Search for SrTiO3 (cubic perovskite): at what biaxial strain in the (110) plane is the volume per atom equal to 12.416 Å³, within 0.030 Å³? Each run is a PET-OMat-S calculation in UPET. Runs are available only at -1, 0, +1 and +2 %.

Starting at 0 % gives 12.258 Å³.

So far the value is too low. The search moves to +1 % because stretching a crystal usually gives it more volume. Result: 12.428 Å³.

This is within the tolerance. The search ends.